The workflow calculates the mean nearest-neighbour distance of 12 crystals of space group P3m1, one at a time. It stops when a result lies within 0.0300 Å of 2.7756 Å. The calculations use PET-OMAD-S in UPET 0.3.1. The search uses the known mean atomic mass of each candidate, given below.

```
candidate   mean atomic mass (u)
Cu2AuBr3                   93.96
Zn2CdHgTe4                119.27
Ta2NbVN4                   70.22
In6SbAs2P3                 87.79
TiGeSnC                    62.80
Cd2HgTe3                  134.70
Y3Sc2AlN6                  38.97
Zn2BeSeS2                  47.14
GaAlP2                     39.66
NbWSi2C4                   47.62
ZnPb4TeSe4                133.77
CaGaGeH                    45.86
```

Among crystals of space group P3m1, a higher mean atomic mass mostly goes with a larger mean nearest-neighbour distance. The search uses this to choose the next candidate.

The first candidate is In6SbAs2P3. Its mean nearest-neighbour distance comes out as 2.5914 Å.

The result lies below the target. The search moves to a higher mean atomic mass. The next candidate is Zn2CdHgTe4, with 119.27 u. It yields 2.6986 Å.

This result is too low. The next candidate therefore has a higher mean atomic mass. It is ZnPb4TeSe4, with a mean atomic mass of 133.77 u. Its result is 2.7933 Å.

This crystal meets the tolerance. The search among candidates is complete.